This section looks for the biaxial strain in the (001) plane that brings the density of PtS (P4_2/mmc) to 9.95 g/cm³ within 0.02 g/cm³. Each run is an optB88-vdW calculation in SIESTA. You can pick from -2, -1, 0, +1 and +2 %, and no other settings are possible for the runs.

The first setting is 0 %, which gives 9.82 g/cm³. A value that is too low has to be corrected, and because stretching a crystal usually lowers its density, the correction means going to -2 %. That run gives 10.06 g/cm³. Fitting a straight line to the last two points gives about -1.1 %. The closest setting we can use is -1 %, with a result of 9.94 g/cm³. That is close enough to 9.95 g/cm³, and the search ends after three runs.

Below is the full list of runs, kept in the order in which they were made.

| strain (%) | density (g/cm³) |
|---|---|
| 0 | 9.82 |
| -2 | 10.06 |
| -1 | 9.94 |